# Searching crystals that contain zirconium for a wanted mean nearest-neighbour distance

This section looks for a crystal among 11 crystals that contain zirconium whose mean nearest-neighbour distance is 1.83 Å, give or take 0.02 Å. Candidates are calculated one by one with vdW-DF-C09 in SIESTA 5.4.2. The mean atomic mass is already known for each candidate and is listed below.

```
candidate            mean atomic mass (u)
ZrHfC2 (P4/mmm)                      73.4
ZrHf2Se5S (P3m1)                     97.2
ZrNbPb2O6 (P4mm)                     69.5
Zr2TeS3 (P3m1)                       67.7
ZrNF (half-Heusler)                  41.4
Zr2Al2O7 (C2/m)                      31.7
ZrCo2Sn (Heusler)                    82.0
Zr3Ti3Hg2 (R32)                     102.3
ZrHfB2 (P4/mmm)                      72.8
ZrHf3Se5S3 (P3m1)                    93.1
Zr2Ge2SnC (P3m1)                     76.4
```

Earlier results for crystals that contain zirconium show that those with a higher mean atomic mass mostly have a larger mean nearest-neighbour distance, which helps guide the choice here. We begin with ZrNF, whose mean nearest-neighbour distance comes out as 2.24 Å. The last result is too high, which points to a crystal with a lower mean atomic mass. For Zr2Al2O7, with 31.7 u, we get 1.83 Å. This crystal fits the target of 1.83 Å, which ends the search.